## Selecting a crystal with a set bulk modulus from crystals that contain tin

Among 13 crystals that contain tin, the workflow seeks one with a bulk modulus within 8.0 GPa of 75.8 GPa, calculating the bulk modulus with SevenNet-0 in SevenNet for one candidate at a time. From earlier calculations, the candidates have the following values of volume per atom:

```
candidate     structure  volume per atom (Å³)
ZrSiGeSnO8           Pm                  10.8
Hf2TiSnC2O2          Pm                  14.5
Si6GeSnO16         C2/m                   8.8
SnSiO4              I-4                  19.0
Hg2SnF6           P-31m                  17.6
SiGeSnO6             P1                  15.3
Mg4SiGeSn2N8         P1                  12.9
MgZnSn2As4         Aem2                  27.6
Zr6SnPbO8F12      F-43m                  12.1
TiSnSO2          P4/mmm                  15.0
Ca3SnO            Pm-3m                  22.7
CaAl2SnO6           R-3                  12.7
Cu5Au3Sn8         P-3m1                  20.8
```

Among crystals that contain tin, earlier results show that a larger volume per atom mostly goes with a lower bulk modulus. This guides the choice of candidates. Run 1: ZrSiGeSnO8, giving 212.0 GPa. Since the value is too high, the next candidate is Cu5Au3Sn8, whose volume per atom is larger (20.8 Å³). Result: 76.0 GPa. The search stops here, since this crystal matches 75.8 GPa.